Runs with PET-OMat-S in UPET are used to find a crystal with a shear modulus of 117 GPa, within 3 GPa. There are 14 crystals of space group R3m to choose from, and they are calculated one at a time.

Earlier calculations give the mean nearest-neighbour distance for every candidate. They are listed below.

```
candidate     mean nearest-neighbour distance (Å)
LaCrFeO4                                    2.058
Al4InP4N                                    2.263
Mn2FeCuSb2                                  2.542
CdSiAs2                                     2.440
TiVMoC2                                     2.093
CoNi2Cu2                                    2.478
Zn2Hg6Te6SeS                                2.649
HgCdTe2                                     2.876
Al5Sb3AsP                                   2.538
Al3Fe3S4O4                                  2.042
VCu3Se3S                                    2.299
VInC2                                       1.960
Li2IBr                                      2.605
AlB3As2P2                                   2.062
```

Within crystals of space group R3m, the shear modulus is mostly lower where the mean nearest-neighbour distance is larger. This rule from earlier results directs the search. The search starts with CoNi2Cu2. The result is 77 GPa. The result is too low. So the search turns to a smaller mean nearest-neighbour distance. The choice is TiVMoC2, at 2.093 Å. Its result is 117 GPa. This is within the tolerance. This crystal is the one sought.